This part looks for a crystal among 10 cadmium vacancies in crystals that contain tellurium whose defect formation energy is 1.122 eV, with a tolerance of 0.030 eV. Candidates are calculated one after the other with MACE-MPA-0+D3(BJ), using MACE 0.3.16.

The following table shows the outward shift of the neighbours of the candidates, which is known from earlier calculations.

```
candidate,crystal structure,defect,mean outward shift of neighbours (Å)
Cd4TeSe2S,Pm,"Cd vacancy (site 3 of 4), cell of 31 atoms",-0.23
ZnCd3Te2Se2,Cmm2,"Cd vacancy (site 1 of 2), cell of 31 atoms",-0.27
MgCdTe2,P3m1,"Cd vacancy, cell of 35 atoms",-0.25
CdTe,zinc blende,"Cd vacancy, cell of 31 atoms",-0.30
HgCdTe2,Cm,"Cd vacancy (site 1 of 3), cell of 35 atoms",-0.29
AlInCdTe4,I-4,"Cd vacancy, cell of 34 atoms",-0.34
Cd2TeSe,R3m,"Cd vacancy (next to 1 Se and 3 Te), cell of 31 atoms",-0.32
Zn3Cd3TeSe3S2,P31m,"Cd vacancy, cell of 35 atoms",-0.27
ZnCdTe2,R3m,"Cd vacancy, cell of 27 atoms",-0.36
Cd6TeS5,P3m1,"Cd vacancy (site 3 of 6), cell of 35 atoms",-0.20
```

The choice of candidates was guided by a trend seen in earlier results for cadmium vacancies in crystals that contain tellurium: those with a larger outward shift of the neighbours mostly have a higher defect formation energy.

Starting with the Cd vacancy in ZnCd3Te2Se2, the defect formation energy comes out as 1.504 eV.

The result lies above the target, so the Cd vacancy in HgCdTe2 is tried next, as its outward shift of the neighbours is smaller (-0.29 Å). It gives 1.135 eV.

With 1.135 eV, the Cd vacancy in HgCdTe2 is close enough to 1.122 eV, and the search ends after two runs.